Searching films with (001) faces that contain palladium for a target surface energy

For 10 films with (001) faces that contain palladium, EAM calculations in LAMMPS 22 Jul 2025 determine the surface energy one crystal at a time until one matches 1.247 J/m² within 0.030 J/m². Each candidate already has a mean nearest-neighbour distance from earlier calculations. The table collects these values.

| candidate | crystal structure | film | mean nearest-neighbour distance (Å) |
|---|---|---|---|
| Au4Pd(001) | C2/m | 12.0 Å | 2.7606 |
| AuPd2(001) | Cmcm | 4.0 Å | 2.6997 |
| FeCo2Pd2(001) | C2/m | 10.4 Å | 2.5108 |
| AuPd(001) | P2/m | 4.6 Å | 2.7046 |
| Pd2Pt3(001) | C2/m | 8.7 Å | 2.7062 |
| Ag2Pd(001) | Immm | 13.0 Å | 2.7956 |
| Pd3Pt2(001) | Immm | 13.9 Å | 2.6942 |
| Au2Pd(001) | Cmcm | 4.1 Å | 2.7167 |
| Pd(001) | fcc | 5.8 Å | 2.6883 |
| Ni2Pd(001) | C2/c | 6.3 Å | 2.5376 |

Earlier results for films with (001) faces that contain palladium show that those with a larger mean nearest-neighbour distance mostly have a lower surface energy. This guides the choice among the candidates.

The search begins with Pd3Pt2(001), which gives 1.759 J/m². Too high, so we choose Ag2Pd(001), whose mean nearest-neighbour distance is larger at 2.7956 Å. Its result is 1.134 J/m². A linear estimate through the last two results gives a mean nearest-neighbour distance of about 2.7773 Å for the target. Au4Pd(001), at 2.7606 Å, comes closest among those left and yields 1.138 J/m². Since the value is too low, we move to a smaller mean nearest-neighbour distance and calculate Au2Pd(001) (2.7167 Å), which yields 1.228 J/m². With this result inside the tolerance, the search is complete.